### Which of the crystals that contain lead has the wanted minimum direct gap

Among 14 crystals that contain lead, we look for one with a minimum direct gap of 1.41 eV, within 0.09 eV. Each candidate is calculated in turn with PBEsol in GPAW. For each candidate, the formation energy is already known from previous calculations:

```
candidate    structure  formation energy (eV/atom)
TlPbCl3           Pnma                      −1.114
Na2ZnPbO4       C222_1                      −1.295
CsKPb2Br6       P4/mmm                      −1.348
Rb2SnPbIBr5       Pmmm                      −1.276
ZrHfTiPb3O9       P3m1                      −2.482
Mg2PbS3          P-3m1                      −1.137
SrTiSnPbO6      P4/mmm                      −2.318
NaHfNbPbO6       F-43m                      −2.541
YInPb2Se5       Cmc2_1                      −0.893
K2PbF4          I4/mmm                      −2.460
Cs2Pb2IBr5        Cmmm                      −1.375
CaZrTiPbO6        Pmm2                      −2.834
CdGePbTe4          I-4                      −0.091
Zn3PbSe2S2        Cmm2                      −0.550
```

For crystals that contain lead, previous calculations show a trend: as the formation energy rises, the minimum direct gap mostly falls. A higher formation energy therefore suggests a smaller minimum direct gap.

1. Starting with Na2ZnPbO4, we obtain a minimum direct gap of 0.87 eV.
2. This is too low, so a crystal with a lower formation energy is next: Cs2Pb2IBr5, with −1.375 eV/atom. It gives 1.40 eV.

The search stops here, since this crystal meets the requirement. It took two runs.